# Determination of the strain along [1-100] under uniaxial stress that gives Hf2AgIrSn2 (R3m) a specified effective hole mass

Calculations with SCAN in VASP 6.6.1 are used to find the strain along [1-100] under uniaxial stress that brings the effective hole mass of Hf2AgIrSn2 (R3m) to 0.462 mₑ within 0.001 mₑ. All crystal structures had been relaxed with LDA before the present calculations were made. Calculations are available only at the following settings: -1.6, -0.8, 0, +0.8 and +1.6 %.

An initial run is made at +1.6 % and gives 0.377 mₑ.
The first run used the setting at one end of the available range, and its result was too low. Only settings on one side therefore remain, and the next run uses 0 %. It gives 0.460 mₑ.
The previous step moved toward the target without reaching it. A run further on, at −0.8 %, yields 0.462 mₑ.
This satisfies the tolerance, and the search is concluded.